Which of 14 crystals of four elements has a minimum direct gap of 0.48 eV, to within 0.10 eV, is determined by calculating one candidate after another with PBEsol in Quantum ESPRESSO 7.5. Earlier calculations provide the formation energy of every candidate, as summarised in the table below.

```
candidate     structure  formation energy (eV/atom)
YGaIn2N4            I-4                       -0.51
YSc2B3N6             C2                       -1.10
YAl2GaO6             Cm                       -2.83
LaHfNO2      I2_12_12_1                       -2.96
LiZr2BiO6            R3                       -2.66
YSc4In2N7            Cm                       -1.39
Zr2TiGeO8          C2/m                       -2.89
SrLi4Se2Cl2      P4/mmm                       -1.54
B3SbAsP            Imm2                        0.06
YScAlN3            C2/m                       -1.56
GeSnSeS          Pmc2_1                       -0.38
Bi4INO4            C2/m                       -0.69
YScIn2N4           P3m1                       -0.87
SrLi2Ta2O7       I4/mmm                       -2.89
```

Among crystals of four elements, earlier results indicate that the minimum direct gap is mostly smaller where the formation energy is higher. This trend was used in selecting candidates. The search is started with YGaIn2N4, which gives 1.24 eV. A crystal with a higher formation energy is required because the result lies above the target. B3SbAsP, with a formation energy of 0.06 eV/atom, is calculated next and gives 0.47 eV. This crystal is thus the one sought, and no further candidates were calculated. In total, two runs were made.